## Which share of Sc replaced by Al puts the lattice parameter b of YSc5N6 (C2/m) where I want it

Question for this entry: at which share of Sc replaced by Al does the lattice parameter b of YSc5N6 (C2/m) come to 3.108 Å (within 0.010 Å)? I answer it with PET-MAD-S 1.6 runs in UPET. For this, I am restricted to runs at 0, 20, 60, 80 and 100 %.

The first run, at 0 %, gives 3.221 Å.

My starting point was already at the end of the range, and the result there was too high. That leaves only one direction to go, so the next run was 60 %, which gave 3.113 Å. Close enough to 3.108 Å. Search done.